# Mean nearest-neighbour distance of TiN (rock salt) as a function of biaxial strain in the (110) plane

For TiN (rock salt), we look for the biaxial strain in the (110) plane that brings the mean nearest-neighbour distance to 2.136 Å, to within 0.001 Å, using PBE calculations in GPAW 26.7.0. The available settings are limited to 0, +1, +2 and +3 %.

The first run, at +3 %, gives 2.141 Å. The current value is too high. It is known that stretching a crystal usually moves its atoms apart, so +2 % is the sensible next setting. It gives 2.136 Å. So the answer is +2 %, with a result of 2.136 Å. It took two runs to get there.